**A search over biaxial strain in the (0001) plane for a target mean nearest-neighbour distance in SiGe5C2 (R3m)**

This protocol describes a search for the biaxial strain in the (0001) plane at which the mean nearest-neighbour distance of SiGe5C2 (R3m) equals 2.132 Å within 0.001 Å. All runs use PBEsol in Quantum ESPRESSO. Each run must use one of the settings -2, -1, 0, +1 and +2 %. Other settings are not available.

We start at -2 % and obtain 2.112 Å.

Known from physics: stretching a crystal usually moves its atoms apart. With the current value too low, the search moves to -1 % and obtains 2.116 Å.

A straight line through the last two runs reaches the target at about +3.0 %. The nearest available setting is +2 %, which gives 2.132 Å.

Since this value is within the tolerance, we stop here, after three runs.